# Setting share of Si replaced by Pb to reach a chosen density in SiGeSn2 (P3m1)

This brief records a search for the share of Si replaced by Pb that brings the density of SiGeSn2 (P3m1) to 5.87 g/cm³, to within 0.07 g/cm³, using PBEsol as implemented in VASP. Calculations are available only at the following settings: 0, 25, 50, 75 and 100 %.

The first run, at 100 %, gives 6.48 g/cm³. An extreme setting was used for the first run, and the resulting value exceeded the target. The remaining settings all lie on one side of it. Of these, 75 % came next and gave 6.20 g/cm³. A straight line through the last two runs reaches the target at about 46 %. The nearest available setting, 50 %, gives 5.88 g/cm³. This lies within the tolerance, and the search ends here.

The runs described above are collected in the table that follows, ordered as they were performed.

```
share replaced (%)  density (g/cm³)
100                            6.48
75                             6.20
50                             5.88
```